We look for the thickness of a film with (11-20) faces at which Mg2PBr (R3m) has a band gap of 0.99 eV. A deviation of up to 0.05 eV is accepted. Each run is a PBE calculation with VASP 6.6.1. Runs are only possible at 4.2, 8.5, 12.7 and 16.9 Å.

The first run, at 4.2 Å, gives 1.81 eV.

Run one sat at the edge of the available settings. The value it gave was too high. So the search can only move one way from here. Next up is 12.7 Å, which gives 0.99 eV. This matches 0.99 eV within the tolerance. No further runs are needed.